Determination of the shear strain between [0001] and [11-20] at which Ga3B2P4N (R3m) attains a target mean nearest-neighbour distance

It was to be determined at which shear strain between [0001] and [11-20] the mean nearest-neighbour distance of Ga3B2P4N (R3m) comes to 1.9951 Å within 0.0005 Å. Calculations were performed with VASP 6.6.1 at the PBEsol level. Calculations can be performed only at the following settings: 0, +2.25, +4.5 and +6.75 %.

At 0 %, a value of 1.9986 Å was obtained in the first run. A value above the target was obtained in the first run, which used a setting at one end of the range. The search is therefore continued on the one remaining side, with +4.5 %. The result is 1.9916 Å. A straight line through the last two runs reaches the target at about +2.2 %. The nearest available setting, +2.25 %, was used next and gave 1.9950 Å. The target of 1.9951 Å is thus met within the tolerance, and the search is ended after three runs.